The search concerns FeS2 (Pnnm) and asks which share of S replaced by Se brings its shear modulus to 127 GPa, within 2 GPa. The answer is obtained from PBEsol calculations in VASP. Calculations are available only at 0, 25, 50, 75 and 100 %.

At 75 %, the starting point, the calculation gives 108 GPa.
The value is too low, and one run alone does not indicate the direction of change. A second run at 100 % is therefore made, giving 103 GPa.
The previous step proved to be in the wrong direction. The next run is placed on the other side, at 50 %, and returns 117 GPa.
A straight line through the two most recent results suggests the target near 14 %. The closest available setting is at 25 %, and there the value is 126 GPa.
This satisfies the tolerance. The search therefore ends, having required four runs in total.